The target is an effective electron mass of 0.32 mₑ with a tolerance of 0.01 mₑ, among 11 crystals of three elements. Calculations use PBEsol+D3(BJ) in VASP 6.6.1, one candidate at a time. The table lists the minimum direct gap of each candidate, taken from earlier calculations.

| candidate | minimum direct gap (eV) |
|---|---|
| Al4As3P (Pmm2) | 1.24 |
| AlGa2As3 (P6_3mc) | 0.88 |
| Si2PbC3 (Imm2) | 0.65 |
| Mg2AsN3 (Cmc2_1) | 2.86 |
| Mg5TeSe4 (I-4m2) | 2.08 |
| CsCdF3 (cubic perovskite) | 4.47 |
| AlGa2P3 (P6_3mc) | 1.62 |
| Al4SbAs3 (P-43m) | 0.61 |
| Ge2N2O (Imm2) | 3.00 |
| In2SeS (R3m) | 0.49 |
| AlGa2N3 (P6_3mc) | 2.60 |

Earlier calculations on crystals of three elements show minimum direct gaps and effective electron masses rising mostly together: a larger minimum direct gap tends to come with a larger effective electron mass. The search relies on this.

1. The first candidate is Al4SbAs3, with an effective electron mass of 0.16 mₑ.
2. The result lies below the target. A crystal with a larger minimum direct gap comes next, AlGa2N3 (2.60 eV), and gives 0.22 mₑ.
3. The value is too low. Moving to a larger minimum direct gap, we take CsCdF3, whose minimum direct gap is 4.47 eV, and obtain 0.39 mₑ.
4. The last result is above the target, so Ge2N2O follows, whose minimum direct gap of 3.00 eV is smaller. It yields 0.33 mₑ.

With this result, the crystal fits the target of 0.32 mₑ, and no further candidates are needed. The search took four runs.